For Ga2TeSe (single layer), the share of Se replaced by S giving a maximum zone-centre vibration frequency of 293.33 cm⁻¹, within 1.00 cm⁻¹, is located through PET-OMAD-S calculations in UPET. The available settings are limited to 0, 33.3, 66.7 and 100 %. No other values can be run.

The first run, at 0 %, gives 284.97 cm⁻¹. The opening run at the end of the available range fell short of the target. With one side excluded, 33.3 % is tried next. It gives 293.50 cm⁻¹. The target is met within the tolerance, which ends the search. By interpolation, the setting for exactly 293.33 cm⁻¹ is about 32.6 %.